Candidates: 10 point defects in crystals that contain silicon. Target substitution energy 0.478 eV ± 0.100 eV. One calculation per candidate, LDA, Quantum ESPRESSO. Known values of distance to the site's neighbours from previous calculations, per candidate:

```
candidate	crystal structure	defect	mean distance to neighbours (Å)
MgAl2InSi2	Pmn2_1	Sb-doped, cell of 24 atoms	2.96
SiC	R3m	B-doped, cell of 40 atoms	1.93
MoSiC2	P3m1	As-doped, cell of 32 atoms	2.41
ZrHf2TiSi8	Pm	As-doped, cell of 24 atoms	2.68
TiSiO4	Cmmm	Ta-doped, cell of 24 atoms	1.96
Si3Ge3N8	Pm	S-doped, cell of 28 atoms	2.32
CoNi3Si8	Pmmm	Zn-doped, cell of 24 atoms	2.43
SnSiO4	Cmmm	In-doped, cell of 24 atoms	2.08
SiGe	Pmm2	As-doped, cell of 24 atoms	2.45
HfTi3Si8	C222	Zr-doped, cell of 24 atoms	2.75
```

Previous results for point defects in crystals that contain silicon: larger distance to the site's neighbours, mostly lower substitution energy. Used to order the candidates.

Began with Zr-doped HfTi3Si8, which gives 0.110 eV.

To bring the result up, As-doped ZrHf2TiSi8 is calculated next, with a smaller distance to the site's neighbours of 2.68 Å. It gives 0.443 eV.

This crystal fits. No further candidates checked.